The aim is a minimum direct gap of 1.44 eV for SnO2 (P4_2/mnm), within 0.02 eV, and the thickness of a film with (100) faces needed for it is determined by calculation (LDA, VASP). The structures used here had been relaxed beforehand with PBEsol. Runs are possible at 4.8, 7.2, 9.5 and 11.9 Å and at no other settings.

A first run was made at 7.2 Å, giving 1.71 eV. As the value is too high and the direction could not yet be judged, a second run was carried out at 11.9 Å. A value of 1.44 eV was obtained. The tolerance is met, so the search is ended here.